## Selecting among films that contain indium by surface energy

The candidates are 11 films that contain indium, and the target is a surface energy of 0.401 J/m², within 0.030 J/m². Calculations with MACE-MPA-0 in MACE 0.3.16 treat them one at a time.

Earlier calculations give the mean nearest-neighbour distance of each candidate, listed in the table below.

| candidate | crystal structure | film | mean nearest-neighbour distance (Å) |
|---|---|---|---|
| AlIn4As2P3(010) | Cm | 4.2 Å | 2.4635 |
| ZnInNiBi(11-20) | P3m1 | 6.4 Å | 2.5836 |
| Al2Ga2InSb5(11-20) | R3m | 6.7 Å | 2.6740 |
| ScInCdO4(11-20) | R3m | 8.7 Å | 2.1062 |
| Sc2InN3(001) | Immm | 19.2 Å | 2.2012 |
| Al5In2(11-20) | R-3m | 4.6 Å | 2.8474 |
| AlInO3(11-20) | R3c | 7.8 Å | 1.9136 |
| InSn2(100) | P2_1 | 8.9 Å | 3.1244 |
| Ga3In2Sb5(100) | Imm2 | 6.7 Å | 2.6894 |
| In2O3(001) | C2/m | 13.2 Å | 2.1554 |
| YIn2N3(010) | Immm | 9.7 Å | 2.3459 |

For films that contain indium, earlier results link a larger mean nearest-neighbour distance with a lower surface energy in most cases, which indicates where to look next. Calculation starts with AlInO3(11-20), whose surface energy comes out at 1.218 J/m². This is too high, so a crystal with a larger mean nearest-neighbour distance is next: YIn2N3(010), with 2.3459 Å. It gives 0.789 J/m². The last two results, taken along a straight line, suggest a mean nearest-neighbour distance of roughly 2.7369 Å. Among the candidates left, Ga3In2Sb5(100) with 2.6894 Å is the closest match and gives 0.403 J/m². This is the crystal sought, and the search ends.